In this example, the question is which of 13 crystals of space group Fm-3m has a density of 5.734 g/cm³, within 0.600 g/cm³. We calculate the density for one candidate at a time, using PBEsol in VASP 6.6.1.

As a starting point, the known mean atomic mass of every candidate is listed in the table below.

```
candidate   mean atomic mass (u)
Ba2CaWO6                      59
Sr2ZrNbO6                     46
Rb2NiF6                       38
Cs2AlCuCl6                    57
Mg2NbAlO6                     26
Cs2PtBr6                     104
KNa2CrF6                      25
EuPt3                        184
FeCo3                         58
Cs2KScCl6                     56
Ca2FeTeO6                     36
HfFeIr6                      173
TiRh7                         96
```

For crystals of space group Fm-3m, earlier results show a common pattern: when the mean atomic mass is higher, the density is mostly higher as well. Let's use that to pick candidates.

To start, we calculate Mg2NbAlO6 and obtain 4.068 g/cm³. That falls short, so the next candidate is Rb2NiF6, with a higher mean atomic mass of 38 u. Its result is 3.859 g/cm³. This time the rule of thumb did not hold: Rb2NiF6 took us further from the target. Clearly the mean atomic mass is not the only factor, so we go on. Because the result is too low, we choose Cs2KScCl6, whose mean atomic mass of 56 u is higher. Its result is 2.952 g/cm³. Here Cs2KScCl6 breaks the rule of thumb, since its result lies further from the target. This shows that mean atomic mass is not everything, so we keep searching. Because the result is too low, we choose Cs2PtBr6, whose mean atomic mass of 104 u is higher. Its result is 5.216 g/cm³. Here we have found the crystal we wanted, after four runs.